# A search over the pressure for a wanted lattice parameter b of SnSiO4 (Cmmm)

Target: a lattice parameter b of 6.3678 Å for SnSiO4 (Cmmm), within 0.0080 Å, reached by adjusting the pressure. Method: PBEsol, in Quantum ESPRESSO 7.5. Calculations are available only at the following settings: 0, 2, 4 and 8 GPa.

At 0 GPa, the starting point, the calculation gives 6.4333 Å. The present result is too high, and pressure usually shortens the lattice parameters. This points to 2 GPa as the next setting. There the value comes out at 6.4113 Å. The direction was right and the step too short, so 8 GPa is tried next and yields 6.3512 Å. With the target between the values at 2 GPa and 8 GPa, the next setting is 4 GPa, which lies between them. The result is 6.3903 Å. The target of 6.3678 Å is bracketed by the neighbouring settings 4 GPa and 8 GPa, but it is reached by neither of them within the tolerance. The smaller deviation belongs to 8 GPa, with 6.3512 Å. Drawing a straight line between the two results, the target would lie at about 6.3 GPa.